Finding the biaxial strain in the (0001) plane that gives SiGe (P3m1) the wanted density

At which biaxial strain in the (0001) plane does the density of SiGe (P3m1) reach 3.846 g/cm³, within 0.008 g/cm³? I ran PBE calculations in GPAW to find out. Calculations were possible at -0.8, 0, +0.8 and +1.6 %, and at no other settings.

Starting point +0.8 %, result 3.740 g/cm³. The value so far is too low. Since stretching a crystal usually lowers its density, the next run goes to 0 %, which gives 3.790 g/cm³. A linear estimate gives about -0.90 %. The closest available setting is -0.8 %, with 3.841 g/cm³. Close enough to the target of 3.846 g/cm³. Done after three runs.